Among 9 films with (010) faces, which one reaches an ionisation energy of 5.7 eV, to within 0.1 eV? Candidates are calculated one by one with PBE0@PBE in GPAW. The structures used here come from earlier relaxations with r2SCAN.

Earlier calculations already give the band gap for every candidate. These values are collected in the following table.

```json
[
  {"candidate": "AlIn2AsP2(010)", "crystal structure": "Cm", "film": "8.2 Å", "band gap (eV)": 2.70},
  {"candidate": "BiSI(010)", "crystal structure": "Pnma", "film": "8.4 Å", "band gap (eV)": 3.73},
  {"candidate": "Sn2Pb3S5(010)", "crystal structure": "C2/m", "film": "5.8 Å", "band gap (eV)": 2.97},
  {"candidate": "ZnCd2Te2Se(010)", "crystal structure": "Imm2", "film": "6.6 Å", "band gap (eV)": 2.58},
  {"candidate": "Al2Se3(010)", "crystal structure": "Cc", "film": "13.4 Å", "band gap (eV)": 3.60},
  {"candidate": "Mg3SnPb2Se6(010)", "crystal structure": "C2/m", "film": "12.4 Å", "band gap (eV)": 2.01},
  {"candidate": "AlGaIn2P4(010)", "crystal structure": "Cm", "film": "4.0 Å", "band gap (eV)": 3.35},
  {"candidate": "Ga3AlN4(010)", "crystal structure": "Cm", "film": "7.9 Å", "band gap (eV)": 3.90},
  {"candidate": "AlGaInAs3(010)", "crystal structure": "Imm2", "film": "10.3 Å", "band gap (eV)": 2.06}
]
```

For films with (010) faces, those whose band gap is larger have mostly had an ionisation energy that is higher as well, according to earlier results. That guides which candidate comes next.

1. Starting with ZnCd2Te2Se(010), the ionisation energy is 6.0 eV.
2. Too high, so I pick AlGaInAs3(010), whose band gap is smaller at 2.06 eV. Its result is 5.7 eV.

The search is complete after two runs, since this crystal is the one that was looked for.